This search goes through 11 crystals of space group P-3m1 that contain tin to find one whose shear modulus is 34.61 GPa, within 0.50 GPa. Candidates are run one at a time with PET-OMAD-S in UPET. We start from the mean nearest-neighbour distance of the candidates, taken from earlier calculations and collected in the table below.

| candidate | mean nearest-neighbour distance (Å) |
|---|---|
| Sn3TeSe2 | 3.01 |
| SrSi2Sn2 | 2.80 |
| ZnSn2Se3 | 2.82 |
| CuPtSn2 | 2.65 |
| GeSn2Te2Se | 2.97 |
| Cu5PdSn6 | 2.60 |
| SnPb2S3 | 2.91 |
| InAu2Sn | 2.80 |
| CuAu2Sn3 | 2.70 |
| CuAu5Sn6 | 2.75 |
| GeSn2S3 | 2.78 |

Among crystals of space group P-3m1 that contain tin, a larger mean nearest-neighbour distance has mostly gone with a lower shear modulus in earlier results, and the search uses this to choose the next candidate.

We start with InAu2Sn, which gives 22.88 GPa. The target lies above this result, so the search continues with Cu5PdSn6, which has a smaller mean nearest-neighbour distance of 2.60 Å. It yields 34.53 GPa. Since this matches 34.61 GPa within the tolerance, the search ends with this crystal.